At which strain along [110] under uniaxial stress does the density of MoSi2 (I4/mmm) come to 6.31 g/cm³? The answer is found by calculations with PET-OMAD-S in UPET. A deviation of up to 0.01 g/cm³ is accepted. The available settings are limited to -0.8, 0, +0.8 and +1.6 %.

The starting setting is 0 %. The calculated value there is 6.34 g/cm³.

The current value is too high. It is known that stretching a crystal usually lowers its density. The search therefore moves to +1.6 %, which gives 6.27 g/cm³.

Fitting a straight line to the last two runs gives an estimate of +0.69 %. The run is made at +0.8 %, the nearest available setting. The result is 6.31 g/cm³.

The result is close enough to the target. The search finishes after three runs.